Looking for a target formation energy among crystals of space group Cm

The question here is which of 12 crystals of space group Cm has a formation energy of -0.264 eV/atom, within 0.050 eV/atom. We calculate the formation energy for one candidate at a time with PBEsol in SIESTA 5.4.2.

Here is the mean nearest-neighbour distance of each candidate, taken from earlier calculations.

```
candidate       mean nearest-neighbour distance (Å)
AlGa3Te2S4                                     2.36
Hf3Nb4C3N4                                     2.21
Mg2Zn3Cd2HgTe8                                 2.71
Li4Sn2SO5                                      2.00
Al3GaTe2S4                                     2.35
SiGe4Sn3C2                                     2.24
HgSnPb2                                        3.16
SrMg2Al2                                       2.88
AlGaIn3As2P3                                   2.45
Zn4TeSe3                                       2.46
InSbTe2S                                       2.81
TaNb2Al7Co2                                    2.63
```

To choose among the candidates, we lean on earlier results for crystals of space group Cm. In those, a larger mean nearest-neighbour distance mostly came with a higher formation energy.

The first candidate, Zn4TeSe3, gives -0.485 eV/atom.

Since that falls short, we go for a larger mean nearest-neighbour distance. TaNb2Al7Co2, with a mean nearest-neighbour distance of 2.63 Å, gives -0.237 eV/atom.

This crystal meets the target of -0.264 eV/atom within the tolerance, and the search ends.